The task is to find the share of As replaced by Sb at which Al3As2P (Cm) has a lattice parameter c of 8.0071 Å. A deviation of 0.0200 Å is allowed. Each run is a calculation with PBE, done in VASP 6.6.1. The runs can be done at 0, 25, 50, 75 and 100 %. No other settings are possible.

At 50 %, the first calculation gives 8.2498 Å. The value exceeds the target. A second point is needed to see the trend. At 0 % we get 8.0042 Å. That is within the tolerance, and no further run is needed. The exact target of 8.0071 Å would lie at about 0.6 %, by interpolation between the runs.